Target for InSb (zinc blende): a maximum zone-centre phonon frequency without LO shift of 184.4 cm⁻¹, within 2.0 cm⁻¹. I vary the pressure and calculate each setting with PBE in ABINIT. The settings available to me are 0, 2, 4 and 8 GPa, and no others.

First run at 2 GPa: 175.0 cm⁻¹. Too low, and the direction is unknown after one run. Second run at 8 GPa: 201.4 cm⁻¹. Drawing a straight line through the last two results, I expect the target near 4.1 GPa. I run the closest setting, 4 GPa, and get 184.3 cm⁻¹. This is close enough to 184.4 cm⁻¹, and the search ends.